One at a time, 9 crystals that contain magnesium are calculated with revPBE in GPAW until one shows a minimum direct gap of 3.51 eV, within 0.06 eV. Prior to the calculations, PBEsol was used to relax the crystal structures. Each candidate's mean atomic mass is known beforehand and appears in the table below.

\begin{tabular}{lr}
\hline
candidate & mean atomic mass (u) \\
\hline
MgZnSi2O6 (Cm) & 24.2 \\
Mg3SeS2 (I4/mmm) & 36.0 \\
MgZn2S3 (I-4m2) & 41.9 \\
MgScGa3CdO8 (R3m) & 37.1 \\
CaMgC2O6 (R-3) & 18.4 \\
La2MgGeO6 (P4/mmm) & 47.1 \\
Mg3ZnO4 (Pm-3m) & 25.3 \\
Mg3Te2Se (P-3m1) & 67.8 \\
K2MgHfO4 (C2/m) & 43.1 \\
\hline
\end{tabular}

Earlier results for crystals that contain magnesium show that those with a higher mean atomic mass mostly have a smaller minimum direct gap, which guides the choice among these candidates.

To begin with, MgZn2S3 is calculated and yields 2.65 eV.

That is too low, so a crystal with a lower mean atomic mass comes next: Mg3ZnO4, whose mean atomic mass is 25.3 u. It gives 3.54 eV.

Since this is within the tolerance of the target value, this crystal is the one that was looked for, found after two runs.